**Step by step: choosing the pressure for a wanted Fermi velocity in LaSe (rock salt)**

We searched for the pressure at which LaSe (rock salt) had a Fermi velocity of 6.72 ×10⁵ m/s, allowing a deviation of 0.03 ×10⁵ m/s. All runs used PBE in Quantum ESPRESSO 7.5. We could only run calculations at 0, 1.5, 3 and 6 GPa, so we limited the search to these settings.

We began with a run at 0 GPa, which gave 6.66 ×10⁵ m/s.
We had started at one end of the range, and the result there was already too low. Because no setting lay further out on that side, the search could only continue in the other direction. The next run used 1.5 GPa and returned 6.81 ×10⁵ m/s.
No available setting gave a value within the tolerance. The target of 6.72 ×10⁵ m/s was between the results for 0 GPa and 1.5 GPa, and since these two were neighbours, there was nothing left to test between them. We recorded 0 GPa as the closest, with 6.66 ×10⁵ m/s, and noted that a straight line between the two results crossed the target at about 0.6 GPa.